The share of Al replaced by Ga is to be found at which InAlN2 (R-3m) has a shear modulus of 66.63 GPa, within 3.00 GPa. Calculations are done with PET-OMat-S in UPET. Runs can be performed at the following settings only: 0, 33.3, 66.7 and 100 %.

At 0 %, the first result is 118.40 GPa. The result from the first run, made at one end of the settings, is too high. The search is thus confined to one side, and 66.7 % follows. The value obtained is 85.60 GPa. The last step went the right way, but not far enough. Further on, 100 % gives 65.81 GPa. With this, the target of 66.63 GPa is matched within the tolerance. The search ends here.

All runs described above are listed below in the order in which they were made.

| share replaced (%) | shear modulus (GPa) |
|---|---|
| 0 | 118.40 |
| 66.7 | 85.60 |
| 100 | 65.81 |